The Drude plasma energy of Mo (bcc) as the pressure is varied

The task is to find the pressure at which Mo (bcc) has a Drude plasma energy of 8.649 eV, to within 0.010 eV, using calculations with PBE in VASP 6.6.1. The calculations in this exercise can only be run at the following settings: 0, 1.5, 3 and 6 GPa.

A first run at 0 GPa gives a value of 8.533 eV. Run one took an extreme setting and fell short. Settings on one side are all that is left. Trying 3 GPa gives 8.655 eV. Since the value now falls within the tolerance, no further runs are needed, and the search finishes after two runs.